Which of the crystals that contain nickel has the volume per atom we want

Here the search runs over 11 crystals that contain nickel: the aim is a volume per atom of 13.840 Å³, within 0.500 Å³, and each candidate is calculated on its own with PBE in VASP. The candidates and their known values of mean atomic mass are these:

| candidate | structure | mean atomic mass (u) |
|---|---|---|
| YMnNi2Pb2 | Amm2 | 112.61 |
| Hf8MnCo2Ni | C222 | 138.28 |
| Al7Ni6Hg6Pd7 | R-3 | 95.75 |
| In2Ni3Cu3 | R-3m | 74.54 |
| Co5NiAg6 | P3m1 | 83.38 |
| Ga4Ni5Ge | Cmcm | 64.50 |
| MnNiH4 | Cmmm | 19.61 |
| YNi2B | P6_222 | 54.28 |
| Fe8Co7Ni | P4/mmm | 57.37 |
| FeCoNi2B4 | Pm | 34.43 |
| NiAuSnBi | P3m1 | 145.84 |

Earlier results for crystals that contain nickel show that those with a higher mean atomic mass mostly have a larger volume per atom as well, which helps to guide the choice.

1. First up is NiAuSnBi: its volume per atom comes out at 21.760 Å³.
2. Since the value is above the target, a crystal with a lower mean atomic mass comes next. In2Ni3Cu3, whose mean atomic mass is 74.54 u, yields 13.724 Å³.

This crystal is the one the search set out to find.